The aim is to identify, among 11 crystals that contain arsenic, one whose elastic constant C44 equals 122 GPa within 1 GPa. Each candidate is calculated separately in VASP using PBEsol. The following table lists the mean nearest-neighbour distance of the candidates, taken from previous calculations.

| candidate | mean nearest-neighbour distance (Å) |
|---|---|
| Ga6Sb2AsP3 (P3m1) | 2.4172 |
| AlAs (NiAs type) | 2.6236 |
| BaAuAs (P6_3/mmc) | 2.8878 |
| MgAs2O6 (P4_2/mnm) | 1.8669 |
| Al3GaSb2As2 (R3m) | 2.5176 |
| KNa2As (Heusler) | 3.1734 |
| MgCd2AsP (P3m1) | 2.6874 |
| ZnGeAsP (P3m1) | 2.3464 |
| Al4Sb3As (P-4m2) | 2.6033 |
| AlGa2As3 (P3m1) | 2.4524 |
| Ga3SbAs2 (I-4m2) | 2.4991 |

Among crystals that contain arsenic, earlier results indicate that a larger mean nearest-neighbour distance mostly goes with a lower elastic constant C44. The choice of candidates follows this trend. The search begins with Ga6Sb2AsP3, for which the calculated elastic constant C44 is 35 GPa. This lies below the target. With its smaller mean nearest-neighbour distance of 1.8669 Å, MgAs2O6 is calculated next and gives 122 GPa. With this result inside the tolerance, the crystal sought has been found after two runs.